### InBSb2 (P3m1): the density as a function of the share of B replaced by Ga

For InBSb2 (P3m1), the density is to be brought to 5.921 g/cm³, within 0.020 g/cm³, by varying the share of B replaced by Ga. Calculations with PBEsol in VASP supply the values. Results can be obtained at 0, 25, 50, 75 and 100 %, but not at intermediate settings.

Starting at 50 %, the calculation returns 5.822 g/cm³. A second point is needed, as the first is too low and says nothing about the trend. At 0 % the value is 6.057 g/cm³.

The last two runs, joined by a straight line, meet the target near 29 %. Of the available settings, 25 % is closest. It gives 5.916 g/cm³. The target was 5.921 g/cm³. This result is within the tolerance, so no further run is needed.